### The degree of spin polarisation near the Fermi level of crystals of space group Cmmm and a search for a set value

Among 11 crystals of space group Cmmm, we look for one with a degree of spin polarisation near the Fermi level of 76.2 %, to within 4.0 %. Candidates are calculated one after another with r2SCAN in the unnamed plane-wave code. The crystal structures had been relaxed with PBE before these calculations.

For all candidates, the mean atomic mass is known in advance:

```
candidate  mean atomic mass (u)
NiCuF4                    33.04
TiTaO4                    48.80
Fe5Co                     56.36
VTeO                      64.85
Fe3Co                     56.62
Ag2Ir3Ru5                129.78
Cu2AgF4                   44.42
MnRu3                     89.54
MnCo3                     57.93
TaMoO4                    56.82
Ag2Pt3Ru5                130.63
```

Earlier results for crystals of space group Cmmm show that those with a higher mean atomic mass mostly have a lower degree of spin polarisation near the Fermi level. This guides the choice of the next candidate. Starting with MnCo3, the degree of spin polarisation near the Fermi level comes out as 54.7 %. The value falls short of the target. A crystal with a lower mean atomic mass is next, Cu2AgF4 with 44.42 u, and it gives 100.0 %. Joining the last two results by a straight line gives a mean atomic mass of about 51.52 u. Among those left, TiTaO4, at 48.80 u, is nearest. Its result is 75.4 %. The search ends with TiTaO4, whose value of 75.4 % meets the target of 76.2 %.